**Which share of N replaced by As gives GaN (wurtzite) the wanted lattice parameter a**

At what share of N replaced by As does the lattice parameter a of GaN (wurtzite) come to 4.071 Å within 0.040 Å? I determined this with PET-OMat-S calculations in UPET. The available runs cover 0, 12.5, 50, 87.5 and 100 % and nothing in between.

I start at 50 % and get 3.637 Å.
The value is too low. With a single run I cannot tell the direction, so I make a second run at 100 %, which gives 4.057 Å.
This lies close enough to the target of 4.071 Å, and I stopped after two runs.